This search determines the share of As replaced by P that gives NbAs2 (C2/m) a density of 6.9 g/cm³ within 0.1 g/cm³. Each run is a PBEsol calculation in VASP 6.6.1. Results can be obtained for 0, 25, 50, 75 and 100 %, and for no setting in between or beyond.

The search begins at 75 %, which gives 6.1 g/cm³. A second run at 50 % is needed to establish the direction, since the first value is too low. It gives 6.6 g/cm³. A straight line through the last two runs reaches the target at about 35 %. The nearest available setting is 25 %, which gives 7.1 g/cm³. Between 25 % and 50 % no further setting is available, and the target of 6.9 g/cm³ falls between their results. Neither is close enough. 25 % comes nearest with 7.1 g/cm³. A linear estimate puts the target at roughly 35 %.